## The density of crystals that contain phosphorus: selecting a candidate with a desired value

The aim here is to identify, among 12 crystals that contain phosphorus, a crystal whose density equals 2.983 g/cm³ within 0.100 g/cm³. Candidates are calculated one after another with SevenNet-l3i5 in SevenNet.

The following table lists the candidates together with their known mean atomic mass.

```
candidate         mean atomic mass (u)
Y4PSe3 (Pm-3m)                   77.94
BaFe2AsP (I4mm)                  70.98
ScPO4 (I-4)                      23.32
SrSbP (P4/nmm)                   80.12
BaCa2AsP (P4mm)                  64.68
MgIrP2 (R3m)                     69.62
RhPSe (P2_13)                    70.95
V2PbP4O14 (P-1)                  31.28
Li2VCoP2 (P-4m2)                 30.95
Al3As2PO12 (C2)                  25.21
SrCaPBr (P4/mmm)                 59.64
AlBP2 (R3m)                      24.93
```

Among crystals that contain phosphorus, a higher mean atomic mass has in earlier results mostly gone together with a higher density. The search draws on this tendency.

The first calculation, for SrCaPBr, gives a density of 3.454 g/cm³. To lower the result, the search moves to a lower mean atomic mass, selecting V2PbP4O14 (31.28 u). The value obtained is 3.974 g/cm³. Contrary to the rule of thumb, the calculation for V2PbP4O14 moves the result away from the target, so factors other than the mean atomic mass must play a part. The search continues. Being too high, this value points to a crystal with a lower mean atomic mass. ScPO4, with 23.32 u, is calculated next and gives 1.754 g/cm³. A straight line through the preceding two results meets the target at a mean atomic mass of approximately 27.73 u. The candidate closest to this is Al3As2PO12, with 25.21 u, and it yields 2.935 g/cm³. Accordingly, this is the crystal that was looked for, and no further candidates need be examined.